**Picking a crystal from crystals that contain aluminium by its volume per atom**

Among 11 crystals that contain aluminium, we look for one with a volume per atom of 30.1 Å³, to within 0.7 Å³. Calculations use PBE in VASP, one candidate per run. The mean atomic mass of each candidate is already known and listed below:

| candidate | structure | mean atomic mass (u) |
|---|---|---|
| AlGa3In4Sb4As4 | R3m | 92.63 |
| Sc3Al2InN6 | P4mm | 32.31 |
| LaAl2BiO6 | P-3m1 | 49.78 |
| Al2CuAg | P4/mmm | 56.34 |
| Al2BP2N | P3m1 | 23.45 |
| Mn3Al3Co2 | P-6m2 | 45.45 |
| AlB4As5 | Imm2 | 44.48 |
| AlGa2BiP4 | Pm | 62.41 |
| Al6NiRu | P-6m2 | 40.21 |
| AlInTeS | C2 | 75.37 |
| Al2CuPtRu2 | P4mm | 85.79 |

Earlier results for crystals that contain aluminium point to a trend. A higher mean atomic mass mostly comes with a larger volume per atom, so we pick candidates accordingly.

Candidate one: Al6NiRu. Result: 15.0 Å³. Because the result is too low, AlGa3In4Sb4As4 is calculated next. Its mean atomic mass of 92.63 u is higher, and it yields 29.8 Å³. That matches the target within the tolerance. This crystal is the one we were looking for.